For HgS (zinc blende), we want a bulk modulus of 60.04 GPa (within 0.40 GPa) and ask which share of S replaced by Se gives it. Calculations with PBEsol in VASP 6.6.1 were used to find out. Only the settings 0, 25, 50, 75 and 100 % were possible for the runs.

The run at 25 % comes out at 57.67 GPa. The result is too low. With only one point the direction is unclear, so we checked 0 % as well: 60.24 GPa.

That is within the tolerance, so the search stops here. Interpolated from our runs, the setting for exactly 60.04 GPa is about 1.9 %.